### Which of the crystals of space group R3m has the wanted effective hole mass

Target: an effective hole mass of 0.611 mₑ, give or take 0.020 mₑ. Candidates: 11 crystals of space group R3m. Method: revPBE in SIESTA 5.4.2, one crystal per run. The crystal structures were relaxed beforehand with PBE, a different method from the one used here. Here is the band gap of each candidate, known from earlier calculations:

| candidate | band gap (eV) |
|---|---|
| Zn5TeSe2S2 | 0.53 |
| CdPbSeS | 0.78 |
| CdPbS2 | 1.27 |
| ZnPbSeS | 1.09 |
| CdPbTe2 | 0.99 |
| YSc2In2N5 | 1.28 |
| Al4InSb5 | 0.81 |
| CdPbSe2 | 1.04 |
| Al4SbAsP2 | 0.38 |
| Sc2AlIn2N5 | 1.76 |
| LaSc2In2N5 | 0.91 |

In earlier results for crystals of space group R3m, band gap and effective hole mass mostly rise together: a larger band gap, a larger effective hole mass. That tells us where to look.

The first run, for Al4SbAsP2, gives 0.275 mₑ.

Below target. Next is LaSc2In2N5, with a larger band gap of 0.91 eV. Result: 0.610 mₑ.

This is the crystal that was sought, with a value matching 0.611 mₑ.